We ask at which share of Cd replaced by Mg the density of ZnCdSe2 (P3m1) reaches 5.29 g/cm³, within 0.06 g/cm³, and answer this with calculations using PET-MAD-S 1.6 in UPET 0.3.1. Only the settings 0, 25, 50, 75 and 100 % enter the calculations, so the answer must come from among them.

The first run, at 25 %, gives 5.13 g/cm³.

The first value is too low, but the way up is not yet clear. A run at 50 % gives 4.83 g/cm³.

The two most recent runs define a straight line that meets the target at about 12 %. The run at 0 %, the nearest available setting, gives 5.42 g/cm³.

The neighbouring settings 0 % and 25 % give results on either side of 5.29 g/cm³, but neither falls within the tolerance. The closer of the two is 0 %, with 5.42 g/cm³. A straight line between the two results reaches the target at about 11 %.